### Searching crystals that contain gallium for a crystal with a chosen maximum zone-centre phonon frequency without LO shift

Calculations with PBEsol in VASP 6.6.1, one candidate at a time, are used to find which of 11 crystals that contain gallium has a maximum zone-centre phonon frequency without LO shift of 276.98 cm⁻¹, allowing 20.00 cm⁻¹. What earlier calculations tell us about the mean nearest-neighbour distance of the candidates is summarised in this table.

| candidate | structure | mean nearest-neighbour distance (Å) |
|---|---|---|
| Ga3As2P | P3m1 | 2.401 |
| AlGa3P3N | R3m | 2.134 |
| AlGaIn2Sb4 | Pm | 2.693 |
| ZnGa | WC type | 2.725 |
| Al2Ga3InN6 | R3 | 1.930 |
| GaAl3N4 | P3m1 | 1.902 |
| AlGa2InSb4 | R3m | 2.672 |
| GaBiSbP | Pmm2 | 2.611 |
| Mg3GaP | Pm-3m | 2.622 |
| AlGa3Bi4 | P-43m | 2.743 |
| Al4GaAs5 | Imm2 | 2.458 |

Among crystals that contain gallium, the mean nearest-neighbour distance and the maximum zone-centre phonon frequency without LO shift tend to move in opposite directions in earlier results, so a larger mean nearest-neighbour distance points to a lower maximum zone-centre phonon frequency without LO shift. This helps decide where to look. The search starts with Al4GaAs5, which gives 361.31 cm⁻¹. Since the value is above the target, the search moves to a crystal with a larger mean nearest-neighbour distance, namely Mg3GaP (2.622 Å), which gives 483.30 cm⁻¹. Contrary to the rule of thumb, Mg3GaP lands further from the target, a reminder that the mean nearest-neighbour distance does not tell the whole story. The search continues from here. Since the value is above the target, the search moves to a crystal with a larger mean nearest-neighbour distance, namely AlGa3Bi4 (2.743 Å), which gives 275.05 cm⁻¹. This is within the tolerance of the target value, so this crystal is the answer.